## Tuning the lattice parameter a of LuS (rock salt) by adjusting the share of S replaced by Se

Our target is a lattice parameter a of 5.569 Å for LuS (rock salt), within 0.010 Å, and the setting to vary is the share of S replaced by Se. Each run is an HSE06 calculation in the unnamed code. The calculations can only be run at a fixed set of settings, however: 0, 25, 50, 75 and 100 %.

The opening run is made at 100 % and returns 5.621 Å. The search began at an extreme setting, and the result came out too high. That leaves settings on one side only. Trying 75 % next gives 5.564 Å. The search is over: the run at 75 % gives 5.564 Å, which meets the target of 5.569 Å. It took two runs. Exactly 5.569 Å would come at roughly 77.2 %, to judge by interpolating between the runs.